**Which of the crystals that contain hafnium meets an effective electron mass target**

Of 8 crystals that contain hafnium, which reaches an effective electron mass of 0.559 mₑ (tolerance 0.010 mₑ)? Each candidate is calculated in turn with PBEsol+U in SIESTA. Earlier calculations give the following minimum direct gap for the candidates.

| candidate | structure | minimum direct gap (eV) |
|---|---|---|
| Zr2HfTiO8 | P2 | 3.188 |
| ZrHfO4 | I-4m2 | 4.162 |
| HfSiO4 | Cmmm | 1.689 |
| HfTiPb2O6 | Imm2 | 2.582 |
| Zr2HfTiS8 | P-4m2 | 0.606 |
| Zr2HfTiSe8 | P-4m2 | 0.308 |
| SrHfTiPbO6 | F-43m | 2.768 |
| MgHfO3 | P4mm | 2.341 |

Guide for the search: in crystals that contain hafnium, earlier results pair a larger minimum direct gap mostly with a larger effective electron mass.

Run 1: ZrHfO4. Result 0.623 mₑ.

The result is too high. The next candidate is Zr2HfTiO8, with a smaller minimum direct gap of 3.188 eV. It gives 0.805 mₑ.

The value for Zr2HfTiO8 went the wrong way. The minimum direct gap is evidently not the only factor. A smaller minimum direct gap should lower the result. Candidate Zr2HfTiS8 (0.606 eV) gives 0.563 mₑ.

This crystal is the one sought. Search complete.